For ZrHfO4 (P-4m2), we seek the biaxial strain in the (001) plane giving a density of 8.298 g/cm³, with a tolerance of 0.010 g/cm³, from WC calculations carried out in Quantum ESPRESSO 7.5. Calculations are available only at 0, +0.5, +1 and +1.5 %.

We begin at +1 %, which gives 8.237 g/cm³. It is known that stretching a crystal usually lowers its density. As the result was too low, the search moved to 0 % and obtained 8.369 g/cm³.

The linear estimate from the last two runs places the target near +0.54 %. We run at +0.5 %, the closest available setting, and obtain 8.303 g/cm³. This result lies within the tolerance, which ends the search after three runs.